Finding the biaxial strain in the (001) plane at which CrW3O12 (Cm) reaches a target minimum direct gap

At which biaxial strain in the (001) plane does the minimum direct gap of CrW3O12 (Cm) reach 1.35 eV, within 0.01 eV? I answer this with PBEsol calculations in VASP. Available settings: 0, +1, +2 and +3 %. Calculations at other settings are not possible.

Starting at +3 %, I get 1.43 eV. My first run used the setting at one end of the range, and its result came out too high. That leaves only settings on one side, so I ran +1 % next, which gives 1.27 eV. A straight line through the last two runs reaches the target at about +2.0 %. The nearest available setting is +2 %, which gives 1.35 eV. This result lies within the tolerance of the target, and I stop after three runs.